At which biaxial strain in the (0001) plane does the birefringence of CdCN2 (R-3m) come to 0.7427, within 0.0008? We find out with PBEsol in VASP. Our data set gives results at -1, -0.5, 0, +0.5 and +1 % only.

The search starts at 0 %, with a result of 0.7350. This is below the target. We do not yet know the direction, so a second run at +0.5 % follows. It yields 0.7312. The linear estimate from the last two runs is about −1.01 %. The nearest setting we can use is −1 %. The result is 0.7429. This lies within the tolerance of the target, so the search ends.